The aim here is to find the strain along [111] under uniaxial stress at which the minimum direct gap of BaTiO3 (cubic perovskite) comes to 1.753 eV, within 0.020 eV. Each step is a PBEsol calculation run in Quantum ESPRESSO. Calculations are available only at -3.6, -2.4, -1.2 and 0 %, so the answer has to be one of these settings.

The search opens with a run at 0 %, which gives 1.888 eV. Too high at the outermost setting: the remaining candidates all lie on one side. Moving to −1.2 %, we obtain 1.799 eV. Still short of the target, we push on to −3.6 %, where the result is 1.606 eV. The target is bracketed by −3.6 % and −1.2 %, so we run at −2.4 % next and find 1.705 eV. So the search ends without a match. Between −2.4 % and −1.2 % the result passes through 1.753 eV, but neither setting lands within the tolerance. The nearer is −1.2 % (1.799 eV). Interpolating linearly, the target would be met at about −1.8 %.